Target: a minimum direct gap of 1.3 eV, within 0.1 eV. The candidates are 10 crystals that contain tin. Their minimum direct gap is calculated one by one with LAK in VASP 6.6.1. The crystal structures were relaxed beforehand with PBEsol.

The mean atomic mass needs no calculation here. The known values are listed below.

```
candidate     structure  mean atomic mass (u)
ZrNiSn     half-Heusler                 89.54
SnSiO4               Pc                 35.13
SrCaSn2O6        P4/mmm                 46.11
TiSnPb2O6         Fm-3m                 67.70
SiGeSn2O8          Cmmm                 38.84
Cd2GeSnO6            R3                 51.22
ZnSnO3             C2/m                 46.42
Ca2ZrSnO6          Amm2                 38.61
Ge5Sn              P2_1                 80.31
Si3Sn               R3m                 50.74
```

Earlier results cover crystals that contain tin. In them, a smaller minimum direct gap usually accompanies a higher mean atomic mass. That trend guides which candidate comes next.

The opening candidate is Cd2GeSnO6, with a result of 1.9 eV. That is too high. The next candidate has a higher mean atomic mass. It is TiSnPb2O6, with a mean atomic mass of 67.70 u. It gives 3.4 eV. The value for TiSnPb2O6 lies further off than before. Other things besides the mean atomic mass matter. The search proceeds. Since the value is too high, a candidate with a higher mean atomic mass is chosen. ZrNiSn (89.54 u) gives 1.3 eV. That is the crystal looked for. No further candidates are needed.